### Tuning the lattice parameter c of Ta3AgW4 (Pm) by pressure

Calculations with PBE in VASP 6.6.1 were used to locate the pressure at which the lattice parameter c of Ta3AgW4 (Pm) came to 10.439 Å, within 0.010 Å. Only the settings 0, 5, 10 and 15 GPa were available for the calculations.

The first run, at 0 GPa, gave 10.628 Å. The next step followed from the fact that pressure usually shortens the lattice parameters. Given that the value so far was too high, 10 GPa was evaluated and produced 10.494 Å. Drawing a straight line through the last two points gave an estimate of about 14.1 GPa. The nearest available setting was 15 GPa, which gave 10.437 Å. The result was accordingly accepted as matching the target of 10.439 Å, and the search was stopped.